Finding the share of Na replaced by Li that gives Na6MnCl8 (Fm-3m) a chosen lattice parameter a

The question is which share of Na replaced by Li brings the lattice parameter a of Na6MnCl8 (Fm-3m) to 10.5194 Å, within 0.0300 Å. Calculations with MACE-MPA-0 in MACE 0.3.16 answer it. Runs are possible only at 0, 33.3, 66.7, 83.3 and 100 %.

The first run, at 33.3 %, gives 11.0660 Å. The value is too high, and one run gives no direction. So the next run is at 83.3 %. It gives 10.5703 Å. The last step went the right way, but not far enough. The next run goes further, to 100 %. It gives 10.4259 Å. No available setting hits 10.5194 Å within the tolerance. The target lies between the results for 83.3 % and 100 %. The closest is 83.3 %, with 10.5703 Å. Interpolating linearly between 83.3 % and 100 % gives about 89 %.

For reference, each run from the steps above is listed here in sequence.

```
share replaced (%)    a (Å)
33.3                11.0660
83.3                10.5703
100                 10.4259
```